The transverse strain of InAg (WC type) should come to -0.3 %, within 0.1 %. The question is which strain along [11-20] under uniaxial stress achieves this. Runs with PBEsol in VASP 6.6.1 are used to find out. The search is limited to -2, -1, +1 and +2 %. Runs cannot be made at any other setting.

A first calculation at -2 % gives 1.1 %. The value so far is too high. It is known that a crystal that is stretched in one direction usually shrinks across it. The next setting is therefore +1 %. It gives -0.3 %. This is within the tolerance. The search ends.